At which biaxial strain in the (0001) plane does the density of ZrMoN2 (P-6m2) reach 7.876 g/cm³, within 0.020 g/cm³? Calculations with PBE in CP2K answer this. Each run must use one of the following settings: -1.5, -0.75, 0, +0.75 and +1.5 %.

Run 1 at -0.75 %: 8.052 g/cm³. It is known that stretching a crystal usually lowers its density. As the value so far is too high, +0.75 % is chosen next and yields 7.880 g/cm³. That is close enough to 7.876 g/cm³, and no further runs are made.